Adjusting the biaxial strain in the (001) plane to reach a set volume per atom in NiIrGe2 (P2_1/c)

The aim was to find the biaxial strain in the (001) plane for which NiIrGe2 (P2_1/c) has a volume per atom of 14.055 Å³, to a tolerance of 0.020 Å³. Calculations were carried out with PBEsol in GPAW. Runs are available at -2.25, -1.5, -0.75 and 0 % and at no other settings.

The first run was performed at 0 % and gave 14.281 Å³. The current result was too high, and given that stretching a crystal usually gives it more volume, the appropriate next setting was -0.75 %. This run returned 14.169 Å³.

A linear estimate based on the last two runs places the target near -1.51 %. We therefore calculated at -1.5 %, the closest available setting, and obtained 14.059 Å³. The result is within the tolerance, and no further runs were needed. In total the search took three runs.